Matching a desired band gap across crystals that contain zinc

The aim is to identify one of 14 crystals that contain zinc with a band gap of 1.2 eV, accurate to 0.1 eV, and r2SCAN calculations in the unnamed code are carried out candidate by candidate.

As a starting point, the mean nearest-neighbour distance of every candidate is available from earlier calculations, and these values are given in the following table.

```
candidate  structure  mean nearest-neighbour distance (Å)
TbYZn4        P6/mmm                                2.737
Sr3ZnO         Pm-3m                                2.793
CaZnGeSe3        P-6                                2.656
ZnTe       rock salt                                2.864
Zn3CdTe4        Pmm2                                2.672
ZnBeS2        Pmc2_1                                2.168
Zn6Te5Se        C2/m                                2.743
Zn2BeSe2S       P3m1                                2.308
MgZnGeS4        Imma                                2.413
Zn5HgTe5S       P3m1                                2.591
ZnTeH4N2        P2_1                                1.355
Mg2ZnCdO4       Amm2                                1.982
Ca5ZnO6         Amm2                                2.203
Mg4ZnO5         I4/m                                2.095
```

Earlier results for crystals that contain zinc show that those with a larger mean nearest-neighbour distance mostly have a smaller band gap, and this trend guided the choice of candidates.

Beginning with MgZnGeS4, one obtains a band gap of 0.3 eV. Since the target is undershot, the next candidate is ZnBeS2, whose mean nearest-neighbour distance is smaller at 2.168 Å, and it returns 3.7 eV. The linear estimate points to a mean nearest-neighbour distance of about 2.348 Å, and among the crystals still available Zn2BeSe2S, at 2.308 Å, lies closest. It gives 2.5 eV. Taken together, the results obtained so far and the rule that guided the search place the desired crystal at a mean nearest-neighbour distance between 2.308 Å and 2.413 Å, yet none of the untried candidates falls within that window. The closest value came from MgZnGeS4, at 0.3 eV.